At which biaxial strain in the (001) plane does the band gap of Pb2SeS (P4/mmm) reach 0.20 eV, within 0.02 eV? I answer this with SCAN calculations in GPAW. I can only run the calculations at -2.4, -1.2, 0, +1.2 and +2.4 %, so the answer must be picked from these settings.

I begin with 0 %, which yields 0.44 eV. Since the result is too high and one run shows no direction, I add a run at -2.4 %. It gives 0.21 eV. That is within the tolerance, which ends the search.